## Which biaxial strain in the (0001) plane brings GaAlN2 (P3m1) to the wanted volume per atom

Here is how I looked for the biaxial strain in the (0001) plane that brings the volume per atom of GaAlN2 (P3m1) to 10.75 Å³, within 0.02 Å³. All runs used PET-MAD-S 1.6 in UPET. Runs are possible at -1, -0.5, 0, +0.5 and +1 % and at no setting in between.

Starting at 0 %, the calculation gave 10.90 Å³.

With the current value too high, and given that stretching a crystal usually gives it more volume, the sensible next step was -0.5 %. It produced 10.83 Å³.

From a linear estimate through the last two runs, the target should be at about -1.07 %. At -1 %, the nearest available setting, the result was 10.75 Å³.

This lands close enough to the target of 10.75 Å³, and the search ended after three runs.

I have put every run mentioned above into the table below, listed in the order they were carried out.

\begin{tabular}{lr}
\hline
strain (\%) & volume per atom (Å³) \\
\hline
0 & 10.90 \\
-0.5 & 10.83 \\
-1 & 10.75 \\
\hline
\end{tabular}